Here the search runs over 11 crystals of space group Pmmm that contain chlorine: the aim is an effective electron mass of 0.124 mₑ, within 0.030 mₑ, and each candidate is calculated on its own with PBE in VASP 6.6.1.

Previous calculations supply the band gap of all the candidates, gathered in the table below.

```
candidate     band gap (eV)
CsGeI2Cl                1.8
Rb2Sr2I3Cl3             3.6
CsPbI2Cl                2.4
Cs2Pb2I3Cl3             1.4
CsSnI2Cl                1.7
Cs2SnPbI3Cl3            1.1
Cs2SnPbICl5             1.2
Tl2SnPbICl5             1.1
Cs2Sn2Br3Cl3            0.6
Cs2SnPbI5Cl             1.0
Cs2Sn2I3Cl3             0.3
```

Earlier results for crystals of space group Pmmm that contain chlorine show that those with a larger band gap mostly have a larger effective electron mass as well, which helps to guide the choice. First up is Cs2SnPbI3Cl3: its effective electron mass comes out at 0.206 mₑ. That is too high, so the next candidate should have a smaller band gap: Cs2SnPbI5Cl, with 1.0 eV. It gives 0.156 mₑ. To bring the value down, the next choice has a smaller band gap: Cs2Sn2Br3Cl3, at 0.6 eV, giving 0.134 mₑ. With that result, the search has found its crystal, after three runs.